On the choice of pressure for a given density of ZrO2 (P4_2/nmc)

At what pressure does ZrO2 (P4_2/nmc) attain a density of 6.08 g/cm³, to within 0.02 g/cm³? Calculations with PBEsol in the unnamed plane-wave code are used to answer this. Calculations are available only at the following settings: -2, -1, 0, 0.9, 2.1, 4.5, 15, 22.5 and 30 GPa.

The search begins at 0 GPa, where the result is 6.15 g/cm³. So far the value is too high. It is known that pressure raises the density. The search therefore moves to -1 GPa, and the result is 6.12 g/cm³. A straight line through the last two results reaches the target at about -2.33 GPa. The nearest available setting, -2 GPa, gives 6.08 g/cm³. With this result inside the tolerance, the search is complete after three runs.